This search covers 13 films with (11-20) faces. It seeks an electron affinity of 1.076 eV (tolerance 0.100 eV) and calculates it with HSEsol in VASP 6.6.1 for one candidate at a time. The structures used here were relaxed with LDA in advance.

Earlier calculations give the following band gap for the candidates.

```
candidate,crystal structure,film,band gap (eV)
ScAlN2(11-20),R3m,9.7 Å,3.098
CdHgSeS(11-20),R3m,4.2 Å,2.455
NaNbSeS(11-20),P-6m2,8.5 Å,0.467
Cd2TeSe(11-20),P3m1,6.6 Å,2.569
AlIn2Sb3(11-20),P3m1,6.7 Å,0.531
NaYF4(11-20),–,"8 Å, Y at the surface",7.949
BP(11-20),wurtzite,4.7 Å,0.845
Na2YTlF8(11-20),–,"8 Å, Tl at the surface",5.417
Hg2TeSe(11-20),P3m1,4.4 Å,2.266
MgSnSeS(11-20),R3m,5.9 Å,2.262
Al2InSb3(11-20),P3m1,6.6 Å,0.513
TlBiTeSe(11-20),R3m,8.7 Å,1.224
ScAlCu2O4(11-20),P-3m1,7.5 Å,3.023
```

Earlier results for films with (11-20) faces show that those with a larger band gap mostly have a smaller electron affinity. This guides the choice here.

The first candidate is TlBiTeSe(11-20). Its electron affinity comes out at 3.674 eV. Too high. Next comes Na2YTlF8(11-20), with a larger band gap of 5.417 eV, giving 3.789 eV. This runs against the rule of thumb: Na2YTlF8(11-20) lands further from the target. Band gap is not the only factor. Since the value is above the target, the next candidate has a larger band gap: NaYF4(11-20) at 7.949 eV, giving 1.068 eV. This is the crystal that was sought, and the search ends.